Screening of crystals that contain germanium for a target minimum direct gap

Among 11 crystals that contain germanium, which one reaches a minimum direct gap of 6.058 eV within 0.100 eV? PBEsol0 calculations in VASP test one candidate at a time. The geometries used here had been relaxed with PBEsol.

For each candidate, the mean atomic mass is already available:

```
candidate            mean atomic mass (u)
Ge3N4 (P6_3/m)                      39.13
Cs2GeSnI6 (P4/mmm)                 121.86
HfGeO4 (Cmmm)                       52.52
SiGeSn2 (R3m)                       84.53
Ge3As4 (P31c)                       73.94
Si3GeAs4SeO (P1)                    55.15
GeO2 (P3_121)                       34.88
Ge3P4 (P31c)                        48.83
Cs2GeSnBr6 (P4/mmm)                 93.66
Si3GeP4SeO (P1)                     37.58
GeO2 (P4_2/mnm)                     34.88
```

The search is guided by a trend seen in earlier results for crystals that contain germanium: where the mean atomic mass is higher, the minimum direct gap is mostly smaller. The first candidate is Cs2GeSnI6, with a minimum direct gap of 1.015 eV. This is too low, so the next candidate has a lower mean atomic mass: Ge3N4, at 39.13 u. It gives 4.224 eV. The value is too low. With a lower mean atomic mass of 34.88 u, GeO2 (P3_121) is next and gives 6.064 eV. This crystal meets the target of 6.058 eV within the tolerance and is the one that was looked for.